Which of 12 hafnium vacancies reaches a defect formation energy of 3.38 eV, within 0.40 eV? We compute candidates one by one using SevenNet-l3i5 in SevenNet.

The table lists the outward shift of the neighbours of every candidate, taken from earlier calculations.

```
candidate	crystal structure	defect	mean outward shift of neighbours (Å)
Hf4C3N	Pm-3m	Hf vacancy (next to 4 C and 2 N), cell of 31 atoms	0.10
Hf4TiN5	I4/mmm	Hf vacancy (site 2 of 2), cell of 49 atoms	0.10
Hf2TiNbO8	C2/m	Hf vacancy, cell of 35 atoms	0.17
HfTiC2	R-3m	Hf vacancy, cell of 27 atoms	0.10
Zr4Hf	P-6m2	Hf vacancy, cell of 39 atoms	0.00
Hf2TaNbC4	C2/m	Hf vacancy (site 3 of 3), cell of 31 atoms	0.06
HfTiPb2O6	P4mm	Hf vacancy, cell of 39 atoms	0.16
Hf3CN2	Immm	Hf vacancy (site 2 of 2), cell of 29 atoms	0.13
MgZrHf2	Pmm2	Hf vacancy (site 3 of 4), cell of 23 atoms	-0.02
HfSi	Pnma	Hf vacancy, cell of 31 atoms	-0.07
ZrHf3O8	Amm2	Hf vacancy (site 2 of 2), cell of 23 atoms	0.23
HfTiSiGe	Pm	Hf vacancy (next to 3 Ge and 4 Si), cell of 31 atoms	-0.16
```

Within hafnium vacancies, earlier results show that a larger outward shift of the neighbours mostly means a higher defect formation energy. The search relies on this rule for these crystals only. The Hf vacancy in ZrHf3O8 goes first, with a defect formation energy of 16.41 eV. Too high. We pick the Hf vacancy in HfSi with a smaller outward shift of the neighbours of −0.07 Å and obtain 3.47 eV. This is the crystal we want, and the search ends.